Using PET-MAD-S 1.6 in UPET, we vary the biaxial strain in the (0001) plane for GaInO3 (P6_3/mmc) until its strain normal to the plane comes to -1.54 %, within 0.10 %. Keep in mind that runs can be done only at -1.6, -0.8, +0.8 and +1.6 %.

Starting at -0.8 %, we get 0.73 %.

So far the result is too high, and a crystal that is stretched in a plane usually gets thinner across it. That points to +0.8 % as the next setting. It gives -0.75 %.

A linear estimate from the last two runs puts the target near +1.65 %. We run at +1.6 %, the closest setting available, and get -1.51 %.

That is within the tolerance, which ends the search after three runs.